Tuning the volume per atom of ScSe (rock salt) by biaxial strain in the (111) plane

This run series determines the biaxial strain in the (111) plane at which the volume per atom of ScSe (rock salt) reaches 19.84 Å³, within 0.04 Å³. Each run is an rSCAN calculation in VASP. Runs are possible only at the following settings: -4.5, -3, -1.5 and 0 %.

The first run is at -4.5 %. It gives 19.60 Å³. The value so far is too low. Since stretching a crystal usually gives it more volume, the next setting is taken from the side this points to. That setting is -3 %. It gives 19.86 Å³.

This value lies within the tolerance. The search is complete after two runs. Interpolation gives about -3.12 % as the setting for exactly 19.84 Å³.